Screening films that contain antimony for a target electron affinity

Calculations with PBE+D3(BJ) in CP2K were run on one candidate at a time to find which of 11 films that contain antimony had an electron affinity of 3.52 eV, within 0.07 eV. The geometries had been relaxed with a different method, PBEsol, prior to these calculations. Values of band gap for each candidate, taken from earlier calculations, were as follows.

```
candidate	crystal structure	film	band gap (eV)
In5SbAs3P(11-20)	R3m	8.7 Å	0.90
CaCd2Sb2(10-11)	P-3m1	10.6 Å	0.49
CuSbS2(100)	Pnma	15.0 Å	0.24
In5Sb2As3(11-20)	R3m	8.9 Å	0.79
In2SbAs(11-20)	R3m	4.5 Å	1.30
Al2Ga2InSb5(11-20)	R3m	8.8 Å	0.67
Al2GaSb2As(100)	Imm2	4.2 Å	1.49
Ga4InSbAs4(11-20)	R3m	8.3 Å	0.91
Al4SbAsP2(11-20)	R3m	10.0 Å	0.39
KSbO2(001)	C2/c	11.5 Å	1.85
NaSbTeSe(11-20)	R3m	4.2 Å	1.58
```

Candidates were picked using a trend seen in earlier results for films that contain antimony, where those with a larger band gap mostly showed a smaller electron affinity. The first calculation, for NaSbTeSe(11-20), gave 2.90 eV. To bring the value up toward the target, Ga4InSbAs4(11-20) was taken next for its smaller band gap of 0.91 eV. The result was 3.78 eV. The last two results, joined by a straight line, suggested a band gap of about 1.11 eV. The next run was therefore for In2SbAs(11-20), at 1.30 eV, and gave 3.55 eV. This crystal met the tolerance, and the search ended with it. In total, three runs were made.